Which of 8 films that contain gallium has an electron affinity of 3.782 eV, within 0.030 eV, was determined by calculating the electron affinity of the candidates one by one with r2SCAN in VASP. Values of the band gap are available from earlier calculations for all candidates and are collected in the following table.

```
candidate	crystal structure	film	band gap (eV)
AlGa4Sb2As3(11-20)	R3m	8.3 Å	1.12
GaIn2Sb3(010)	Imm2	13.5 Å	0.53
GaP(10-10)	wurtzite	10.0 Å	1.67
AlGa2InP4(010)	Cm	7.8 Å	2.04
Ga3In2SbAs4(100)	I-4m2	4.2 Å	0.86
AlGa4P5(100)	Imm2	7.8 Å	1.59
Ga3In2As4P(11-20)	R3m	6.1 Å	0.68
AlGa3As3P(010)	Cm	6.0 Å	0.59
```

Among films that contain gallium, a larger band gap has been found in earlier results to go mostly with a smaller electron affinity, and the selection was guided accordingly.

Initially, AlGa2InP4(010) was calculated, and its electron affinity was found to be 3.721 eV. As the value was too low, GaP(10-10) was taken next because of its smaller band gap of 1.67 eV. A value of 3.792 eV was obtained. This crystal is therefore the one that was sought, and the search was ended.